### The volume per atom of ZrTiCl8 (P2) as a function of biaxial strain in the (001) plane, with a search for a target value

Using CHGNet 0.3.0+D3(BJ) in the chgnet package, I searched for the biaxial strain in the (001) plane that gives ZrTiCl8 (P2) a volume per atom of 25.044 Å³, within 0.030 Å³. I can give results for 0, +0.5, +1 and +1.5 % only, since these are the settings at which runs are possible.

My first run is at +1.5 % and yields 25.395 Å³.

The last result was too high. Since stretching a crystal usually gives it more volume, the target lies toward +1 %, and that run gave 25.209 Å³.

A linear estimate from the last two runs puts the target near +0.56 %, so I run at +0.5 %, the closest available setting. It gives 25.042 Å³.

With this, the search is done. The result is within the tolerance, and it took three runs.